The search seeks, among 10 crystals of space group P-43m that contain carbon, one with a shear modulus of 111 GPa to within 7 GPa, calculating each candidate in turn with PBEsol in Quantum ESPRESSO.

For each candidate, the mean nearest-neighbour distance from earlier calculations is as follows.

| candidate | mean nearest-neighbour distance (Å) |
|---|---|
| Zr3SnC4 | 2.18 |
| Si4GeC3 | 1.99 |
| Ti3SiC4 | 1.96 |
| ZrSn3C4 | 2.18 |
| SiC7 | 1.62 |
| Si7C | 2.12 |
| Si3SnC4 | 1.94 |
| TiSi3C4 | 1.91 |
| Si3C5 | 1.73 |
| SiSn3C4 | 2.02 |

Among crystals of space group P-43m that contain carbon, a larger mean nearest-neighbour distance has mostly gone with a lower shear modulus in earlier results. The choice of candidates follows this rule.

The first candidate, Si7C, gives a shear modulus of 71 GPa. Since the value is too low, SiSn3C4 follows, with its smaller mean nearest-neighbour distance of 2.02 Å. The result is 102 GPa. A straight line through the last two results puts the target at a mean nearest-neighbour distance of about 1.99 Å. Of those left, Si4GeC3 comes nearest (1.99 Å) and gives 107 GPa. The search ends here, as this crystal fulfils the requirement.